Here's the question. At what share of Hf replaced by Sc does the density of HfN (rock salt) reach 14.127 g/cm³, within 0.500 g/cm³? We answer it with r2SCAN calculations in the unnamed code. The choices are 0, 25, 50, 75 and 100 %. Those are the only settings we can run.

At 75 %, the result is 6.748 g/cm³. That's our starting point. That's too low. One run doesn't tell us which way to go. So we try 50 % next. It gives 9.145 g/cm³. Good direction. Not enough, though. We push on to 25 % and get 11.495 g/cm³. We're closer, but not there yet. Keep going, to 0 %. That gives 13.796 g/cm³. That is close enough to 14.127 g/cm³. The search is done after four runs.